For HgZnTe2 (Cm), we look for the share of Zn replaced by Cd that gives a lattice parameter a of 8.018 Å within 0.010 Å. The lattice parameter a is calculated with r2SCAN, using GPAW. Only the following settings can be used in a run: 0, 33.3, 66.7 and 100 %.

The first setting tried is 33.3 %, which gives 7.818 Å. The value is below the target. With only one run we cannot tell which way to move, so we try 100 %. The result is 8.019 Å. This lies within the tolerance around the target, and the search is complete after two runs.